To establish the strain along [110] under uniaxial stress that gives SnO2 (Fd-3m) a mean nearest-neighbour distance of 2.1120 Å (tolerance 0.0007 Å), a series of SevenNet-0 calculations was performed with SevenNet. Runs are available at -3.6, -2.4, -1.2 and 0 % and at no other settings.

We began at 0 %, which yielded 2.1268 Å. It is known that stretching a crystal usually moves its atoms apart. With the current value too high, the search moved to -1.2 %, where the result was 2.1216 Å.

A linear estimate based on the last two runs places the target near -3.4 %. We therefore calculated at -3.6 %, the closest available setting, and obtained 2.1122 Å. The result is within the tolerance, and no further runs were needed. In total the search took three runs.